Calculations with r2SCAN in VASP are used to identify the strain along [001] under uniaxial stress that brings the density of TiTaC2 (C2/m) to 9.77 g/cm³, within 0.01 g/cm³. The set of permitted settings comprises 0, +0.75, +1.5 and +2.25 % and nothing beyond these.

The starting point is 0 %, which gives 9.82 g/cm³.

It is known that stretching a crystal usually lowers its density. As the value at this stage is too high, the search proceeds to +1.5 %, which gives 9.73 g/cm³.

A straight line fitted to the last two values meets the target at approximately +0.83 %. The run at +0.75 %, the setting closest to this estimate, returns 9.78 g/cm³.

The result is therefore close enough to the target of 9.77 g/cm³, and the search ends after three runs.

The complete set of runs is given in the table below, in chronological order.

```
strain (%)  density (g/cm³)
0                      9.82
1.5                    9.73
0.75                   9.78
```